Searching crystals that contain germanium for a chosen minimum direct gap

In this example we search 10 crystals that contain germanium for one with a minimum direct gap of 0.799 eV, within 0.030 eV. Each candidate's minimum direct gap is calculated in turn with LDA in GPAW 26.7.0 with local orbitals. These calculations start from crystal structures that had been relaxed with another method, namely r2SCAN+rVV10. Before we start, here is the mean atomic mass of each candidate, which is known in advance.

| candidate | structure | mean atomic mass (u) |
|---|---|---|
| PdGeS3 | C2/m | 55.05 |
| Ge2Sb2Se5 | P-3m1 | 87.07 |
| GeBi4Te6S | P-3m1 | 142.18 |
| InGeTe3 | P-31m | 114.05 |
| Ge2TeSe | Pmc2_1 | 87.96 |
| CdGeO2 | P4/nmm | 54.26 |
| GeAs4Te6S | P-3m1 | 97.50 |
| ScGe2SbTe5 | P3m1 | 105.55 |
| GeSe | Pnma | 75.80 |
| Ge4TeSe2S | Pm | 76.02 |

For crystals that contain germanium, earlier results suggest that the minimum direct gap is mostly smaller where the mean atomic mass is higher. This is our guide in choosing the next candidate.

We begin with Ge2Sb2Se5, which gives a minimum direct gap of 0.153 eV. The result is below the target, so the next candidate should have a lower mean atomic mass. We choose CdGeO2, with 54.26 u, and get 1.667 eV. If we draw a straight line through the last two results, the target falls at a mean atomic mass of roughly 73.07 u. The closest remaining candidate is GeSe (75.80 u), which gives 0.779 eV. That falls within the tolerance, so the search among the crystals is complete.